For Tc (hcp), the volume per atom should reach 14.8 Å³, give or take 0.2 Å³. The setting varied is the share of Tc replaced by Co, and each run uses MACE-MPA-0 in MACE 0.3.16. Runs are available only at the following settings: 0, 25, 50, 75 and 100 %.

A first run at 50 % yields 12.5 Å³. Too low so far. To find out which way to move, a second run is done at 75 %, with a result of 11.7 Å³. Since the result moved away from the target, the next run is made at 25 %, on the opposite side. It yields 13.5 Å³. The direction was right, but the step was too small. At 0 %, further along, the result is 14.7 Å³. That is within the tolerance of the target, so the search ends after four runs in total.